We search among 13 crystals of space group Pm that contain germanium for one with a density of states near the Fermi level of 0.26 states/eV per atom. A difference of 0.01 states/eV per atom is allowed. Each candidate is calculated in turn with PBE in VASP. The crystal structures were relaxed beforehand with PBEsol. Each candidate's mean atomic mass is known in advance. It is listed below.

\begin{tabular}{lr}
\hline
candidate & mean atomic mass (u) \\
\hline
HfTiSiGe & 81.8 \\
PdPt3Si3Ge & 106.1 \\
CoNi2PdGe4 & 71.7 \\
Ni3PtGe4 & 82.7 \\
PdIr3Si3Ge & 105.0 \\
Ti3NbSi3Ge & 49.2 \\
NbMo3Si3Ge & 67.2 \\
Ti3TaSi3Ge & 60.2 \\
CoPdSiGe & 66.5 \\
PdPt3SiGe3 & 117.2 \\
Ti3VSi3Ge & 43.9 \\
Ni3RuSi3Ge & 54.3 \\
Ni3Pt3SiGe2 & 103.9 \\
\hline
\end{tabular}

Earlier results for crystals of space group Pm that contain germanium show a pattern. Those with a higher mean atomic mass mostly have a lower density of states near the Fermi level. We use this to choose the next candidate. We begin with PdIr3Si3Ge and obtain 0.23 states/eV per atom. This is too low. So we pick a crystal with a lower mean atomic mass: Ni3Pt3SiGe2, with 103.9 u. It gives 0.26 states/eV per atom. So this is the crystal we were looking for.